Which of the crystals that contain manganese has the wanted Young's modulus?

Among 13 crystals that contain manganese, one with a Young's modulus of 220.13 GPa, within 9.00 GPa, is wanted. The calculations are done with PBEsol in the unnamed plane-wave code, candidate by candidate.

For each candidate we already have the volume per atom from previous calculations:

| candidate | structure | volume per atom (Å³) |
|---|---|---|
| La2MnCoO6 | R-3 | 11.291 |
| KMnAgCl6 | P312 | 27.203 |
| Nb5MnGe2 | P-4m2 | 15.710 |
| MnPdSb | half-Heusler | 19.122 |
| Mn4Co3Ni | P4/mmm | 11.291 |
| NbMnGaCo | F-43m | 12.661 |
| NbMn2Ge | Ama2 | 12.894 |
| MnCo2Si | Heusler | 10.744 |
| MnInAsSe | R3m | 26.336 |
| TiMnRh2 | Heusler | 13.922 |
| MnCo5Pd2 | I4/mmm | 11.855 |
| MnGaNiRh | Pmmm | 12.677 |
| Mn2AlAgO4 | I-42m | 12.664 |

Among crystals that contain manganese, earlier results suggest that the Young's modulus is mostly lower when the volume per atom is larger. The search makes use of this trend.

We begin with NbMn2Ge. Its Young's modulus comes out as 255.36 GPa.

That is too high. Moving to a larger volume per atom, we take TiMnRh2, whose volume per atom is 13.922 Å³. Its result is 218.65 GPa.

That is close enough to 220.13 GPa, and the search among the crystals is complete.